### The density of Zn2AsO5 (P-1) as a function of biaxial strain in the (010) plane

Calculations with r2SCAN, run in VASP 6.6.1, were set up to find the biaxial strain in the (010) plane at which the density of Zn2AsO5 (P-1) reached 4.874 g/cm³, give or take 0.004 g/cm³. Only a fixed set of settings was available for the simulations: -0.5, 0, +0.5 and +1 %.

Starting at +1 %, the calculation returned 4.790 g/cm³. The value so far was too low. Since stretching a crystal usually lowers its density, the next run used +0.5 %, which gave 4.817 g/cm³. A linear estimate from the last two runs put the target near -0.56 %, so the run was made at -0.5 %, the closest setting available. It gave 4.873 g/cm³. With that, the target of 4.874 g/cm³ was met, and the search stopped.